## Finding a crystal with a chosen in-plane Young's modulus among single layers

The task is to find, among 9 single layers, one whose in-plane Young's modulus is 14.79 N/m to within 2.00 N/m. Each candidate is calculated in turn with PW91 in SIESTA 5.4.2.

For each candidate, the mean nearest-neighbour distance is known from previous calculations. We list these values first.

```
candidate  mean nearest-neighbour distance (Å)
PbI2                                    3.2864
YTeI                                    3.0606
ScTeI                                   2.9232
BiTeI                                   3.1623
GeSe                                    2.5846
GeO                                     1.9560
GeTe                                    2.7726
PbCl2                                   2.9558
CaO                                     2.3512
```

For single layers, earlier results give a useful rule: the mean nearest-neighbour distance and the in-plane Young's modulus mostly move in opposite directions, so a larger mean nearest-neighbour distance points to a lower in-plane Young's modulus. We let this guide the search.

We begin with CaO, which gives 128.30 N/m.

Too high. We therefore choose PbI2, with a larger mean nearest-neighbour distance of 3.2864 Å, and obtain 13.66 N/m.

This result agrees with 14.79 N/m within the tolerance, and the search ends with this crystal after two runs.